This search concerned the thickness of a film with (001) faces needed for Ga2O3 (C2/m) to reach an electron affinity of 5.74 eV, within 0.02 eV. The electron affinity was calculated with PBE, using Quantum ESPRESSO 7.5. Runs were possible at 5.7, 11.4, 17.1 and 22.9 Å and at no intermediate or further settings.

At 22.9 Å, the first run gave 5.82 eV.

Since the first run was at the limit of the range and gave too high a value, every remaining candidate lay on one side of it. The following run used 11.4 Å and returned 5.75 eV. Since this fell within the tolerance, the search stopped after two runs.